Among 8 crystals of space group P-1, you look for a Young's modulus of 46.83 GPa, with a tolerance of 2.00 GPa. The calculations run one by one in UPET with PET-MAD-S 1.6+D3(BJ). Previous calculations supply the formation energy of all candidates, listed below.

```
candidate         formation energy (eV/atom)
HgH4C3NF2                             -0.504
HgH4C3Br2N                            -0.269
ZrHf3Se8                              -1.555
SnAs2H22C16Br6F2                      -0.277
YScN2                                 -2.123
HgH4C3NCl2                            -0.300
Hg4Se3S                               -0.247
Re3S4Cl                               -0.771
```

We pick candidates with a simple rule that holds for crystals of space group P-1: a higher formation energy usually comes with a lower Young's modulus.

The search begins with HgH4C3Br2N. The calculation yields a Young's modulus of 14.00 GPa.

To raise the value, you take HgH4C3NF2, with a lower formation energy (-0.504 eV/atom), and obtain 23.94 GPa.

The value is too low. Next is Re3S4Cl, whose formation energy of -0.771 eV/atom is lower, and the result is 51.29 GPa.

The search ends here without a match. The results so far and the rule that guides the search place the formation energy of the wanted crystal between -0.771 eV/atom and -0.504 eV/atom, but none of the untried candidates lies in that range. The closest result is that of Re3S4Cl, at 51.29 GPa.